At what biaxial strain in the (0001) plane does the mean nearest-neighbour distance of LuBO3 (R-3c) come to 1.557 Å, within 0.001 Å? This is settled by calculations with VASP 6.6.1 using r2SCAN. In practice this question can only be addressed at -2, -1, 0, +1 and +2 %, since these are the only settings at which runs are possible.

The first run, at 0 %, gives 1.552 Å. The result so far was too low, and since stretching a crystal usually moves its atoms apart, the next run used +2 %, which gave 1.561 Å. A linear estimate based on the two latest runs gives roughly +1.1 %, and the calculation at the closest available setting, +1 %, returns 1.557 Å. The result is therefore close enough to the target, and the search concluded after three runs.